### Screening of crystals of two elements for a target volume per atom

Which of 11 crystals of two elements has a volume per atom of 10.1 Å³, within 0.5 Å³? Candidates were calculated one at a time using TASK in GPAW 26.7.0. Known values of the mean atomic mass for the candidates are tabulated below.

| candidate | mean atomic mass (u) |
|---|---|
| SiC (wurtzite) | 20.0 |
| SnO2 (rutile) | 50.2 |
| AuSn (NiAs type) | 157.8 |
| BaSi2 (CdI2 type) | 64.5 |
| ZnO (wurtzite) | 40.7 |
| TiO2 (P4_2/mnm) | 26.6 |
| MgB2 (P6/mmm) | 15.3 |
| GaAs (wurtzite) | 72.3 |
| ZnS (wurtzite) | 48.7 |
| SiC (P6_3mc) | 20.0 |
| CuO (Cccm) | 39.8 |

The choice was guided by earlier results for crystals of two elements, among which a higher mean atomic mass mostly went with a larger volume per atom.

A first calculation for ZnS returned 21.2 Å³. Since the value exceeded the target, MgB2 was chosen for its lower mean atomic mass of 15.3 u. The result was 10.4 Å³. This crystal matched the requirement, and the search ended after two runs.